# How the volume per atom of ScIn3O6 (R3) depends on share of In replaced by Al: status of the search

My target is a volume per atom of 9.15 Å³ for ScIn3O6 (R3), with a tolerance of 0.20 Å³. I vary the share of In replaced by Al and calculate each setting with PBEsol in the unnamed code. My runs are restricted to 0, 33.3, 66.7 and 100 %.

I started at 0 %, which gives 12.45 Å³. Since the first value, taken at one end of the available settings, was too high, the remaining candidates all lie on a single side. Next comes 66.7 %, and it gives 9.98 Å³. The linear estimate from the last two runs is about 89 %. At 100 %, the nearest setting I can use, the result is 9.23 Å³. The run at 100 % gives 9.23 Å³, which meets the target. I needed three runs.